# Target minimum direct gap for MgSiN2 (Pna2_1): search over biaxial strain in the (001) plane

For MgSiN2 (Pna2_1), the biaxial strain in the (001) plane giving a minimum direct gap of 4.41 eV within 0.02 eV is located by calculations with PBE in VASP. Runs can be performed at -0.8, 0, +0.8 and +1.6 %, and at no other setting.

The search starts at -0.8 %, with a result of 4.49 eV. The first run used the extreme setting at one end of the available range, and its value was already too high. Only settings on one side of it could therefore bring the value down, and the next run used +0.8 %, which gave 4.31 eV. A straight line through the last two runs reaches the target at about -0.09 %. The nearest available setting is 0 %, which gives 4.40 eV. The deviation from the target is within the tolerance. The search therefore ends.